# A prescribed in-plane stress for BaSrZrSnO6 (F-43m) and the biaxial strain in the (001) plane required to reach it

The biaxial strain in the (001) plane at which the in-plane stress of BaSrZrSnO6 (F-43m) attains −3.4 GPa, to within 0.7 GPa, is to be determined. For this purpose, calculations are carried out with rigid-ion Morse using LAMMPS 22 Jul 2025. The settings open to calculation are restricted to -2, -1, +1 and +2 %.

The search is begun at +1 %, where 3.4 GPa is obtained. Because the current result is too high and more stretching needs more tensile stress, the search proceeds to −2 %. The value found there is −8.1 GPa. If the last two runs are joined by a straight line, the target is reached at about −0.8 %. The nearest setting that can be used is −1 %, where the value is −3.8 GPa. This value lies within the tolerance of the target, so the search is concluded after three runs.

A summary of every run described so far is provided below, with the runs listed in the order in which they were made.

| strain (%) | in-plane stress (GPa) |
|---|---|
| 1 | 3.4 |
| −2 | −8.1 |
| −1 | −3.8 |